Among 10 crystals that contain aluminium, one with a Debye temperature of 925.7 K (tolerance 20.0 K) is wanted. Candidates are calculated singly with BEEF-vdW in VASP.

Earlier calculations give the following values of mean nearest-neighbour distance for the candidates.

| candidate | structure | mean nearest-neighbour distance (Å) |
|---|---|---|
| AlGaIr2 | P4/mmm | 2.628 |
| TiNbAl2 | P4/mmm | 2.832 |
| AlFe | CsCl type | 2.491 |
| AlCuTe2 | I-42d | 2.642 |
| Zr2AlB6 | R-3m | 2.011 |
| Ca2NbAlO6 | Fm-3m | 2.075 |
| AlAgTe2 | I-42d | 2.713 |
| Al4Co2RhRu | I4/mmm | 2.529 |
| Al4Co2AgRu | I4/mmm | 2.507 |
| Al2CuAgTe4 | I-4 | 2.680 |

In earlier results for crystals that contain aluminium, the Debye temperature is mostly lower where the mean nearest-neighbour distance is larger. The search relies on this within these crystals.

First, AlCuTe2 is calculated, giving a Debye temperature of 232.8 K.

Below the target, so the search turns to a smaller mean nearest-neighbour distance. Zr2AlB6, at 2.011 Å, yields 918.0 K.

This crystal meets the target of 925.7 K within tolerance, so the search stops.